The task is to identify, among 13 crystals of space group I-4m2, a crystal whose Fermi velocity equals 3.8 ×10⁵ m/s within 0.3 ×10⁵ m/s. Calculations are performed with PBE in Quantum ESPRESSO 7.5 for one candidate at a time. The starting point is the volume per atom of the candidates, taken from earlier calculations and given in the following table.

| candidate | volume per atom (Å³) |
|---|---|
| TaSi | 16.89 |
| GeSn | 23.85 |
| AlSb | 23.56 |
| NbNiSi2 | 13.61 |
| Fe2CoNi | 11.44 |
| TiNbAl2 | 16.61 |
| TiAl2Ir | 14.93 |
| SnBi | 31.66 |
| MnFePt2 | 14.38 |
| SiPb | 24.61 |
| MnFePd2 | 14.34 |
| SnPb | 30.95 |
| GaSi | 17.19 |

In earlier results for crystals of space group I-4m2, those with a larger volume per atom have mostly shown a higher Fermi velocity too, and the selection of candidates relies on this.

For MnFePd2, with which the search opens, the result is 3.3 ×10⁵ m/s. Since the result lies below the target, we turn to a crystal with a larger volume per atom, namely MnFePt2 at 14.38 Å³. It gives 3.4 ×10⁵ m/s. To raise the value toward the target, a crystal with a larger volume per atom is chosen next: TiAl2Ir, at 14.93 Å³, which gives 4.3 ×10⁵ m/s. The search ends here without a match. Judging from the results so far and the rule that guided the selection, the sought crystal should have a volume per atom between 14.38 Å³ and 14.93 Å³, yet none of the untried candidates falls within that interval. The closest result was that of MnFePt2, with 3.4 ×10⁵ m/s.